# The shear modulus of crystals of space group F-43m that contain fluorine and the search for a target value

This section identifies which of 10 crystals of space group F-43m that contain fluorine has a shear modulus of 14.67 GPa, within 0.50 GPa. We calculated candidates one by one with PET-MAD-S 1.6 in UPET. We list below the formation energy of each candidate. The values come from earlier calculations.

```
candidate	formation energy (eV/atom)
TlAgGeF6	-2.2535
NaInGeF6	-2.6243
CsKPdF6	-2.3426
LiTlGeF6	-2.6689
KNaGeF6	-2.9725
RbKAlAgF6	-3.0794
KAgSnF6	-2.4919
CsRbInAgF6	-2.6430
CsNaGeF6	-2.9403
NaTlGeF6	-2.6957
```

For crystals of space group F-43m that contain fluorine, earlier results show that the shear modulus is mostly lower where the formation energy is higher. The search made use of this.

The first candidate is TlAgGeF6. Its shear modulus is 10.43 GPa.

To raise the result, we chose KAgSnF6, whose formation energy is lower (-2.4919 eV/atom). This gives 9.40 GPa.

KAgSnF6 does not follow the rule of thumb, since its result lies further from the target. The formation energy is not the only factor. To raise the result, we chose NaTlGeF6, whose formation energy is lower (-2.6957 eV/atom). This gives 16.39 GPa.

A straight line through the last two results points to a formation energy near -2.6456 eV/atom. The nearest candidate left is CsRbInAgF6 (-2.6430 eV/atom), and it gives 14.60 GPa.

Its value matches 14.67 GPa within the tolerance, so this crystal is the one we looked for.